For HfSiO4 (Cmmm), the aim is to find the strain along [001] under uniaxial stress at which the uniaxial stress comes to 4.72 GPa within 0.50 GPa. Calculations with PET-OMat-S, carried out in UPET, settle the matter. The calculations, however, can be carried out only at the settings -1.5, -0.75, +0.75 and +1.5 %, and the answer must therefore be sought among these values.

The search opens with a run at −1.5 %, which gives −5.57 GPa. It is known that more stretching needs more tensile stress. With the current value too low, this fixes the side on which the search must continue, and the run with +0.75 % returned 2.63 GPa. The last two runs, joined by a straight line, suggest that the target is reached at about +1.32 %. We therefore take +1.5 %, the nearest setting, and obtain 5.07 GPa. The result falls within the tolerance of the target, and the search is complete after three runs.